The biaxial strain in the (100) plane at which the maximum zone-centre phonon frequency without LO shift of HfSnSe2S2 (P2/m) attains 283.4 cm⁻¹, to within 2.0 cm⁻¹, is to be determined. For this purpose, calculations are carried out with PET-OMat-S+D3(BJ) using UPET. The settings open to calculation are restricted to -1.5, 0, +1.5 and +3 %.

A first calculation is made at -1.5 %, giving 316.9 cm⁻¹. The first run was made at the outermost setting available, and the value it gave lies above the target. Only settings on one side therefore remain, and the next run is made at 0 %, which gives 307.2 cm⁻¹. A straight line through the last two runs reaches the target at about +3.7 %. The nearest available setting is +3 %, which gives 284.1 cm⁻¹. With this result the target of 283.4 cm⁻¹ is reached within the tolerance, and the search is ended.